We look for a work function of 4.244 eV, within 0.040 eV, among 14 films with (100) faces. Each candidate is calculated in turn with PBE in GPAW 26.7.0.

From previous calculations, the mean nearest-neighbour distances of the candidates are:

| candidate | crystal structure | film | mean nearest-neighbour distance (Å) |
|---|---|---|---|
| Ta2Ga3(100) | P4/m | 9.6 Å | 2.7237 |
| Ti2Si3Ge(100) | C2 | 6.4 Å | 2.5576 |
| LaPt2Si2(100) | P4/nmm | 6.5 Å | 2.5823 |
| Ta7Mo2B6(100) | – | 9 Å, Mo at the surface | 2.1603 |
| TiAl4(100) | C2/m | 10.8 Å | 2.7275 |
| SiGeSn2(100) | – | 11 Å, Ge at the surface | 2.7740 |
| CoPtW2P2(100) | Pmn2_1 | 4.0 Å | 2.3602 |
| NbP(100) | I4_1md | 10.0 Å | 2.4799 |
| CaBe2Ge2(100) | P4/nmm | 6.0 Å | 2.4899 |
| PdPtSi2(100) | Pmn2_1 | 7.1 Å | 2.3994 |
| CoCu(100) | C2/m | 16.5 Å | 2.4498 |
| SrAl4(100) | I4/mmm | 6.7 Å | 2.8297 |
| FeCl2(100) | rutile | 14.8 Å | 2.4180 |
| GeAs(100) | I4mm | 16.8 Å | 2.5215 |

For films with (100) faces, earlier results suggest that mean nearest-neighbour distance and work function move in opposite directions: a larger mean nearest-neighbour distance usually means a smaller work function. This is how the candidates are chosen.

For GeAs(100), the first candidate, the result is 4.788 eV. Too high, so a larger mean nearest-neighbour distance is wanted next. Ta2Ga3(100), with 2.7237 Å, gives 4.179 eV. Below the target. Next is LaPt2Si2(100), with a mean nearest-neighbour distance of 2.5823 Å, which is smaller. The calculation gives 3.953 eV. The result for LaPt2Si2(100) moved away from the target, against the rule of thumb. So mean nearest-neighbour distance alone does not settle it, and the search goes on. Since the value lies below the target, we take Ti2Si3Ge(100), whose mean nearest-neighbour distance is smaller at 2.5576 Å. Its result is 4.220 eV. That matches the target 4.244 eV within the tolerance, and the search ends after four runs.